Among 10 crystals of space group Pmm2, one is sought whose longitudinal speed of sound equals 5.0 km/s to within 0.1 km/s. Calculations with PET-OMat-S in UPET 0.3.1 are made for a single candidate at a time.

The search is guided by the mean atomic mass, which is already known for all candidates:

```
candidate   mean atomic mass (u)
Ga3InSbN3                  60.97
Ag5PdSn2                  110.40
NiPdGe2                    77.59
In4Sb2PN                   93.47
MnFe2Ni4Pt                 74.56
Ti3Al3Ru2                  53.34
TaGaCd2P4                  74.92
MnCoNiPt                   91.91
NbPtIrW5                  174.93
Ga3InSbAs3                 83.81
```

Previous results show a tendency, within crystals of space group Pmm2, for a higher mean atomic mass to go with a lower longitudinal speed of sound. This informs the order in which candidates are examined.

The first candidate is TaGaCd2P4, whose longitudinal speed of sound comes out at 4.1 km/s.

The value falls short of the target, so the next candidate should have a lower mean atomic mass. Ti3Al3Ru2, at 53.34 u, gives 6.0 km/s.

A straight line through the two most recent results gives an estimated mean atomic mass of 64.70 u for the target. Ga3InSbN3, whose mean atomic mass of 60.97 u is the nearest available, gives 5.2 km/s.

Drawing a straight line through the two latest results gives a mean atomic mass of about 62.88 u. MnFe2Ni4Pt, with 74.56 u, is the nearest of those remaining and gives 5.0 km/s.

The result is within tolerance of the target, which identifies this as the crystal sought.